Which of 9 crystals of space group R3 has an elastic constant C11 of 324.58 GPa, within 10.00 GPa? Candidates are calculated one by one, using MACE-MPA-0+D3(BJ) in MACE 0.3.16.

The volume per atom of each candidate is known from earlier calculations and is listed below.

```
candidate   volume per atom (Å³)
NaLiTaNbS6                 19.84
TiPbBi2O6                  15.13
BiSbI6                     40.83
HfZn2GeO6                  10.86
Cd2SiSnO6                  11.85
HfCd2GeO6                  11.62
Mg2GeSnO6                  10.47
ScIn3O6                    12.70
Lu2GaInO6                  12.32
```

For crystals of space group R3, previous results indicate that the elastic constant C11 is mostly lower where the volume per atom is larger. The choice of the next candidate follows this trend.

BiSbI6 was calculated first and gives 20.22 GPa.

The value falls short of the target. We therefore moved to TiPbBi2O6, whose volume per atom is smaller at 15.13 Å³, and obtained 147.36 GPa.

Next comes HfZn2GeO6, chosen for its smaller volume per atom of 10.86 Å³ because the last result was too low, and it yields 284.85 GPa.

This is below the target, so a crystal with a smaller volume per atom was chosen next: Mg2GeSnO6, whose volume per atom is 10.47 Å³. It gives 325.08 GPa.

This crystal meets the requirement, and no further candidates need checking.